Calculations with SevenNet-0+D3(BJ) in SevenNet are used to find the biaxial strain in the (0001) plane at which Zn2Co3O8 (P6_3mc) has a volume per atom of 10.002 Å³. A deviation of up to 0.010 Å³ is accepted. A run can be set up at -1, -0.5, 0, +0.5 and +1 %, but not at any other setting.

A first run at 0 % gives 9.879 Å³. The current result is too low, and stretching a crystal usually gives it more volume. The search therefore continues with +1 %, which gives 10.002 Å³. That lies within the tolerance around the target of 10.002 Å³. The search stops here.